Here it is shown how one of 11 crystals of space group I-4m2 that contain phosphorus can be found with a band gap within 0.05 eV of 1.00 eV. Each calculation is made with PBEsol in FLEUR and covers a single candidate. Before these calculations, the crystal structures had been relaxed with PBE.

The mean atomic mass of each candidate is already known and is listed in the following table.

| candidate | mean atomic mass (u) |
|---|---|
| Ga3BiP2 | 80.02 |
| Al3As2P | 43.63 |
| AlGa2As2P | 57.87 |
| In5As2P3 | 81.69 |
| In3Sb2P | 103.16 |
| In5As4P | 90.48 |
| K5SrCaP3 | 41.61 |
| Al5As2P3 | 37.77 |
| Al3P2N | 26.15 |
| In3AsP2 | 80.22 |
| AlIn2As2P | 72.91 |

Among crystals of space group I-4m2 that contain phosphorus, a higher mean atomic mass has mostly been found together with a smaller band gap in earlier results. The search is guided by this rule.

The search is started with Al3As2P. Its band gap comes out as 1.38 eV.

The result lies above the target. For this reason AlGa2As2P is taken next, as its mean atomic mass is higher (57.87 u). A value of 1.00 eV is obtained.

The crystal that was sought has thus been found.